### Screening films that contain gallium by minimum direct gap

Calculations with VASP, using PBEsol, are performed candidate by candidate in order to find which of 13 films that contain gallium has a minimum direct gap of 2.065 eV, within 0.050 eV. For each candidate the mean nearest-neighbour distance has been computed before, and the results are set out here.

```
candidate           crystal structure                    film  mean nearest-neighbour distance (Å)
LiGaO2(001)                  I4_1/amd                   8.5 Å                                 1.97
GaIn4Sb3As2(11-20)                R3m                   8.9 Å                                 2.67
Al3GaSb4(11-20)                   R3m                  10.9 Å                                 2.65
AlGaInAs3(100)                      –  8 Å, As at the surface                                 2.48
Al2GaAs2P(100)                   Imm2                   4.0 Å                                 2.35
AlGa2SbP2(11-20)                    –  8 Å, Sb at the surface                                 2.39
GaInN2(010)                        Cm                  10.1 Å                                 1.96
GaIn4As4P(11-20)                  R3m                   4.2 Å                                 2.50
ScGaN2(11-20)                    P3m1                   6.7 Å                                 1.93
GaIn2As2P(010)                   Imm2                   4.2 Å                                 2.47
GaIn3P4(010)                       Cm                   4.1 Å                                 2.39
Ga2InP3(010)                     Imm2                   5.9 Å                                 2.37
GaP(11-20)                   wurtzite                  11.5 Å                                 2.33
```

In earlier results for films that contain gallium, the mean nearest-neighbour distances and minimum direct gaps have mostly moved in opposite directions, a larger mean nearest-neighbour distance usually meaning a smaller minimum direct gap. The selection follows this pattern.

Starting with GaP(11-20), one obtains a minimum direct gap of 1.684 eV. The next candidate, LiGaO2(001), has a smaller mean nearest-neighbour distance, namely 1.97 Å, since the last result was too low. Its value is 2.049 eV. As the value lies within the tolerance of the target, this crystal is the one sought, found after two runs.